For ZrHfV2Si4 (Pmm2), the density is to reach 6.81 g/cm³, within 0.02 g/cm³. The pressure needed for this is found with r2SCAN calculations in GPAW. Runs are available only at 0, 2.5, 5 and 10 GPa.

At 0 GPa, the first run gives 6.39 g/cm³. The next run uses 2.5 GPa and gives 6.50 g/cm³. This choice follows from the last result, which was too low, and from the fact that pressure raises the density.

By a linear estimate from the last two runs, the target lies at about 9.5 GPa. The next run is at 10 GPa, the closest setting. It gives 6.80 g/cm³. This is within the tolerance. The search ends here.